## Finding a target band gap among crystals of four elements

The search covers 14 crystals of four elements and looks for a band gap of 2.4 eV ± 0.2 eV. Each candidate gets its own r2SCAN calculation in GPAW. A prior relaxation with PBE supplies the structures used here.

The table gives the known mean atomic mass of each candidate.

| candidate | structure | mean atomic mass (u) |
|---|---|---|
| Al2GaSb2As | P3m1 | 73.7 |
| NaLiSc2Te4 | P4/mmm | 78.8 |
| TaMnAlCo | F-43m | 80.5 |
| ScAlGaN3 | Imm2 | 30.6 |
| AlGa2BiAs2 | I-4m2 | 87.5 |
| Ba3ZrTi2O9 | Cmmm | 49.5 |
| CaSc2HfO6 | R3 | 40.4 |
| W2MoSi4Ge2 | C2 | 80.1 |
| ZnHgTeSe | R3m | 118.1 |
| HfGe2SnO8 | C222 | 47.5 |
| Cs2NaFeF6 | Fm-3m | 45.9 |
| LuSc2AlO6 | R3 | 38.8 |
| ZnPb2Te2S | P3m1 | 127.8 |
| Cs2NaLaCl6 | Fm-3m | 64.0 |

In crystals of four elements, a higher mean atomic mass usually comes with a smaller band gap, according to earlier results. The search relies on this.

1. The search begins with NaLiSc2Te4, whose band gap is 0.0 eV.
2. Since the value is too low, we choose Cs2NaFeF6, whose mean atomic mass is lower at 45.9 u. Its result is 2.9 eV.
3. The last two results, joined by a straight line, call for a mean atomic mass near 51.6 u. Among the candidates left, Ba3ZrTi2O9 at 49.5 u comes nearest and gives 2.4 eV.

This crystal meets the target of 2.4 eV. The search ends after three runs.